Searching among crystals of space group I-4 for a target elastic constant C12

Which of 12 crystals of space group I-4 has an elastic constant C12 of −20.12 GPa, within 3.00 GPa? The elastic constant C12 is calculated for one candidate at a time, with r2SCAN in the unnamed code. Values of the formation energy from earlier calculations are available for all candidates and are listed below.

| candidate | formation energy (eV/atom) |
|---|---|
| BPO4 | −2.481 |
| ZnAg2SiSe4 | −0.471 |
| Zn2SiSnP4 | −0.330 |
| ScSbO4 | −2.192 |
| Li2CdSiTe4 | −0.639 |
| SiGeO4 | −2.370 |
| Al5Sb4As | −0.331 |
| MgGaInTe4 | −0.620 |
| Ga2CuAgSe4 | −0.547 |
| Al5AsP4 | −0.724 |
| BeSO4 | −1.987 |
| GaAg2BSe4 | −0.335 |

The choice is guided by earlier results for crystals of space group I-4, which show that those with a higher formation energy mostly have a higher elastic constant C12.

1. The first candidate is Zn2SiSnP4, and its elastic constant C12 comes out as 57.37 GPa.
2. Since the value lies above the target, ScSbO4 follows, with its lower formation energy of −2.192 eV/atom. It yields −7.18 GPa.
3. The value is above the target, which points to a lower formation energy. Accordingly, BPO4 (formation energy −2.481 eV/atom) is calculated and gives −38.87 GPa.
4. From the last two results, a linear estimate places the target near a formation energy of −2.310 eV/atom. SiGeO4, with −2.370 eV/atom, is the nearest candidate left and gives −18.97 GPa.

This crystal is therefore the one that was sought, and the search ends here.